The biaxial strain in the (0001) plane at which the minimum direct gap of Sc2GaInO6 (P-3m1) reaches 2.330 eV, within 0.030 eV, is sought by calculations with PBEsol in ABINIT. No settings other than -2, -1, 0, +1 and +2 % can be used for runs.

The initial calculation is performed at 0 % and yields 2.180 eV. The value lies below the target. To establish the direction, a further run is made at +2 %, which gives 1.881 eV.

The last two runs, joined by a straight line, point to about -1.0 %. The nearest setting that can be used is -1 %, where 2.336 eV is found. The target of 2.330 eV is thereby met within the tolerance. No further runs are needed.

The runs are summarized in the following table in order of execution.

| strain (%) | minimum direct gap (eV) |
|---|---|
| 0 | 2.180 |
| 2 | 1.881 |
| -1 | 2.336 |